Which of 11 crystals that contain tungsten has an effective hole mass of 3.09 mₑ, within 0.08 mₑ? The effective hole mass is determined for one candidate at a time with CP2K using PBE. The geometries entering these calculations stem from an earlier relaxation with PBEsol. As a starting point, the minimum direct gap of every candidate is available from earlier calculations, and these values are given in the following table.

```
candidate   structure  minimum direct gap (eV)
MgCdW2O8           P2                      3.2
WGe2O5           C2/m                      2.9
WPbO5              Pm                      1.1
MgHgW2O8           P2                      2.6
Na2WSnO6          R-3                      3.0
Mg2CrWO8         Amm2                      2.6
HfWH2O6           R-3                      2.7
Mg3Zn3W2N8         Pm                      3.2
K2WO4            C2/m                      4.9
TiWH2O6            R3                      2.5
SrWSe4         I4_1/a                      0.7
```

Earlier results for crystals that contain tungsten show that those with a larger minimum direct gap mostly have a larger effective hole mass, and this trend guided the choice of candidates.

Mg3Zn3W2N8 is taken as the first candidate and yields 1.39 mₑ.

Too low a result leads next to K2WO4, whose minimum direct gap of 4.9 eV is larger, and the calculation gives 3.09 mₑ.

This value matches the target of 3.09 mₑ within the tolerance, so this crystal is the one sought.